# Finding the pressure that gives NaNO3 (R-3c) its target mean nearest-neighbour distance

The question for NaNO3 (R-3c) is at which pressure its mean nearest-neighbour distance reaches 1.4518 Å, within 0.0020 Å. We answer it with PBEsol calculations in VASP. The settings available for runs are 0, 2, 4, 6 and 8 GPa, and only those.

Our first run is at 2 GPa. It comes out at 1.4753 Å. So far the result is too high. We know that pressure usually brings the atoms closer together, so that points to 4 GPa as the next setting. It gives 1.4660 Å. The step helped but did not reach the target, so the next run goes further, to 6 GPa. It comes out at 1.4586 Å. A straight line through the last two runs reaches the target at about 7.8 GPa. The nearest available setting is 8 GPa, which gives 1.4524 Å. Close enough to the target of 1.4518 Å, so we are done after four runs.

To keep things easy to follow, all runs so far are collected below in the order they were done.

| pressure (GPa) | mean nearest-neighbour distance (Å) |
|---|---|
| 2 | 1.4753 |
| 4 | 1.4660 |
| 6 | 1.4586 |
| 8 | 1.4524 |